At which pressure does the volume per atom of YScInN3 (C2/m) come to 12.26 Å³, within 0.05 Å³? Calculations with r2SCAN in VASP answer this. No values are stored for settings other than 0, 4, 8, 12 and 16 GPa.

At 0 GPa, the starting run gives 13.00 Å³.

It is known that pressure lowers the volume per atom. With the current value too high, the next setting is 8 GPa, and it gives 12.49 Å³.

A straight line through the last two runs reaches the target at about 11.6 GPa. The nearest available setting is 12 GPa, which gives 12.27 Å³.

This is within the tolerance, so the search ends here.